**The strain along [110] under uniaxial stress that gives CdF2 (fluorite) a chosen mean nearest-neighbour distance**

Task: find the strain along [110] under uniaxial stress at which the mean nearest-neighbour distance of CdF2 (fluorite) reaches 2.2907 Å, within 0.0020 Å. Calculations with PBEsol in VASP 6.6.1 answer this. At -4.5, -3, -1.5 and 0 % a run is possible, and at no other setting.

The first run, at 0 %, gives 2.3366 Å. Because stretching a crystal usually moves its atoms apart, a value that is too high calls for a move toward -3 %. There the result is 2.3043 Å.

Drawing a straight line through the last two results puts the target at about -4.3 %. The run at -4.5 %, the nearest setting, gives 2.2899 Å. Close enough to 2.2907 Å. The search stops after three runs.